We determine, through calculations with SevenNet-0 in SevenNet 0.13.0, the biaxial strain in the (001) plane at which the volume per atom of Ba2NbFeO6 (Amm2) equals 13.91 Å³ within 0.03 Å³. Only the settings -1.6, -0.8, 0, +0.8 and +1.6 % were available for the calculations, and any answer must be drawn from them.

The first run, at −1.6 %, gives 13.75 Å³. The value so far was too low. Because stretching a crystal usually gives it more volume, the next run used 0 %, which gave 14.05 Å³. The straight line through the two latest points crosses the target at about −0.75 %, and the nearest available setting, −0.8 %, yields 13.90 Å³. The result falls within the tolerance, which ends the search after three runs.